**Selecting from crystals that contain tin by maximum zone-centre phonon frequency without LO shift**

Out of 10 crystals that contain tin, one with a maximum zone-centre phonon frequency without LO shift of 122.17 cm⁻¹ is sought, within 20.00 cm⁻¹. Each candidate is calculated in turn with PET-MAD-S 1.6 in UPET.

Previous calculations provide the mean nearest-neighbour distance for all candidates:

| candidate | mean nearest-neighbour distance (Å) |
|---|---|
| Si3Sn (Fmm2) | 2.42 |
| TiGe2SnO8 (Cmm2) | 1.91 |
| Ge3Sn (P3m1) | 2.52 |
| Sn4PbTe3S2 (I4mm) | 2.90 |
| Cu2SnO3 (Imm2) | 1.98 |
| MgSnN2 (P3m1) | 2.05 |
| Ag2AuSn (Heusler) | 2.92 |
| InAuSn2 (P4/mmm) | 3.20 |
| SrSn2 (P4_332) | 3.06 |
| Sn2PbP2 (P-4m2) | 2.78 |

Among crystals that contain tin, a larger mean nearest-neighbour distance mostly goes with a lower maximum zone-centre phonon frequency without LO shift, according to earlier results. The search uses this as a guide. Sn2PbP2 is calculated first. The result is 205.05 cm⁻¹. The result is above the target. A crystal with a larger mean nearest-neighbour distance is next, Ag2AuSn at 2.92 Å, and it gives 123.03 cm⁻¹. This is the crystal the search was aiming for.